Search among crystals that contain tellurium for a target effective electron mass

Among 9 crystals that contain tellurium, we looked for an effective electron mass of 0.206 mₑ to within 0.020 mₑ, calculating one candidate at a time with r2SCAN+D3(BJ) in GPAW. The table below lists the minimum direct gap of each candidate, taken from earlier calculations.

| candidate | structure | minimum direct gap (eV) |
|---|---|---|
| Al8Te3Se3S2 | Pm | 1.288 |
| BiSbTe3 | P2/m | 0.470 |
| BiSb3Te6 | Pm | 0.469 |
| In8TeSe4S3 | P3m1 | 0.575 |
| W2Mo2TeSe7 | Pm | 1.243 |
| CuBiTeCl2 | Cmcm | 1.399 |
| W3TeSe2S3 | Cm | 1.167 |
| TeBr | C2/m | 1.183 |
| TeI | C2/m | 1.169 |

Among crystals that contain tellurium, a larger minimum direct gap had mostly gone with a larger effective electron mass in earlier results, and we chose candidates accordingly.

We started with W2Mo2TeSe7, which gave 0.714 mₑ. The value was above the target. We moved to a smaller minimum direct gap and took BiSb3Te6 (0.469 eV), which gave 0.124 mₑ. From a linear estimate through the last two results, the target lay near a minimum direct gap of 0.577 eV. Of the candidates left, In8TeSe4S3 came closest with 0.575 eV. It gave 0.135 mₑ. The result fell short of the target, so we went to W3TeSe2S3, whose minimum direct gap of 1.167 eV is larger. It gave 0.617 mₑ. Between 0.575 eV and 1.167 eV was where the minimum direct gap of the wanted crystal should have been, according to the search rule and the results collected. When the search ended, no candidate left untried had a minimum direct gap in that range. The result nearest to it came from In8TeSe4S3, at 0.135 mₑ.